### The lattice parameter b of ScAl2Ga3N6 (Cm) as a function of share of Ga replaced by In

The aim was to find the share of Ga replaced by In at which the lattice parameter b of ScAl2Ga3N6 (Cm) came to 3.35 Å, within 0.01 Å. The runs used PET-OMat-S in UPET. Only a fixed set of settings was available for the simulations: 0, 33.3, 66.7 and 100 %.

A first calculation at 100 % yielded 3.41 Å.

An extreme setting opened the search and produced a value above the target. The next step therefore went the only way left, to 33.3 %, where the result was 3.29 Å.

Drawing a straight line through the two latest results suggested about 67 %. The nearest setting, 66.7 %, gave 3.35 Å.

This matched 3.35 Å closely enough, and the search was complete.